Goal: find the biaxial strain in the (001) plane at which the density of Si2Ge (C2/m) reaches 3.647 g/cm³, within 0.010 g/cm³. Calculations with PBEsol in GPAW. Runs are possible only at -4.5, -3, -1.5 and 0 %.

Run 1: -3 %, result 3.562 g/cm³. Current result: too low. Because stretching a crystal usually lowers its density, -4.5 % is the setting to try next. The run gives 3.644 g/cm³. This is within tolerance of the target, so the search ends.